## Finding which of the crystals that contain oxygen reach a wanted density

The question is which of 12 crystals that contain oxygen has a density within 0.2 g/cm³ of 3.0 g/cm³. Calculations with revPBE in SIESTA are made for one candidate after another. The mean atomic mass of each candidate is already known and listed below.

\begin{tabular}{lr}
\hline
candidate & mean atomic mass (u) \\
\hline
CaCrO4 (I4\_1/amd) & 26.01 \\
BaTi3Pb2O9 (Cmmm) & 55.95 \\
Zr2GeSnO8 (I-42m) & 41.81 \\
Hf3SiO8 (P-43m) & 57.63 \\
SiO2 (P3\_221) & 20.03 \\
SrTiO3 (P4mm) & 36.70 \\
SiO2 (I-42d) & 20.03 \\
Zr3SiO8 (Immm) & 35.81 \\
Mn4ZnO8 (C2/m) & 31.78 \\
CuScO2 (P6\_3/mmc) & 35.12 \\
GaInO3 (R32) & 46.51 \\
GeSnO4 (Cmmm) & 42.56 \\
\hline
\end{tabular}

Within crystals that contain oxygen, earlier results show a trend. Those whose mean atomic mass is higher mostly have a density that is higher. This trend guides which candidate is taken next.

The search starts with Hf3SiO8, which gives 8.9 g/cm³. Since the result is too high, SiO2 (P3_221) is chosen next for its lower mean atomic mass of 20.03 u. It yields 2.5 g/cm³. Since the result is too low, CaCrO4 is chosen next for its higher mean atomic mass of 26.01 u. It yields 2.9 g/cm³. The target was 3.0 g/cm³, and this result lies within the tolerance. This crystal is therefore the one that was sought.